# TiCo2Ir (P4/mmm): biaxial strain in the (110) plane required for a target strain normal to the plane

Search over the biaxial strain in the (110) plane for TiCo2Ir (P4/mmm), target strain normal to the plane −0.662 %, tolerance 0.070 %. Method MACE-MPA-0, program MACE. Only the following settings are open for runs: -1, -0.5, +0.5 and +1 %.

Run 1, at −1 %, gives 0.732 %. Value too high at this point. Because a crystal that is stretched in a plane usually gets thinner across it, the correction points toward +0.5 %. Run at +0.5 %: −0.340 %.

From a linear estimate through the last two points, the target lies at about +0.95 %. The nearest setting available is +1 %, which gives −0.666 %. The run at +1 % gives −0.666 %, which meets the target. Runs made: three runs.

Runs, in chronological order:

\begin{tabular}{lr}
\hline
strain (\%) & normal strain (\%) \\
\hline
-1 & 0.732 \\
0.5 & -0.340 \\
1 & -0.666 \\
\hline
\end{tabular}